To find which of 12 crystals that contain phosphorus reached an effective hole mass of 0.082 mₑ, within 0.007 mₑ, candidates were calculated singly with mTASK in VASP. The calculations started from structures that had already been relaxed with r2SCAN.

The table below shows the band gap for every candidate, taken from earlier calculations.

| candidate | structure | band gap (eV) |
|---|---|---|
| Al2InAsP2 | I-4m2 | 2.8 |
| Al3B2As2P3 | R3m | 1.4 |
| Al2GaAsP2 | I-4m2 | 2.7 |
| HfRhP | half-Heusler | 1.7 |
| Al6SbAs4P | P3m1 | 1.8 |
| AlGa2Sb2P | P3m1 | 1.4 |
| Al2BAsP2 | I-4m2 | 1.7 |
| B3SbAsP | P3m1 | 0.8 |
| CdSnP2 | P-4m2 | 1.0 |
| Al3SbAsP | P3m1 | 1.5 |
| In3Sb2P | Imm2 | 0.5 |
| AlGa2As2P | P3m1 | 2.2 |

The choice of candidates drew on a pattern seen earlier in crystals that contain phosphorus: where the band gap was larger, the effective hole mass was mostly larger as well.

1. The calculation for AlGa2Sb2P, the first candidate, gave 0.153 mₑ.
2. With the result too high, the next pick was CdSnP2, whose band gap was smaller at 1.0 eV. It gave 0.201 mₑ.
3. The result for CdSnP2 moved away from the target, against the rule of thumb, so the band gap was not all that counted. The search went on. Since the value was above the target, In3Sb2P was tried next, with a smaller band gap of 0.5 eV. The result was 0.080 mₑ.

That was close enough to 0.082 mₑ, so this crystal was the one the search had been looking for. It took three runs.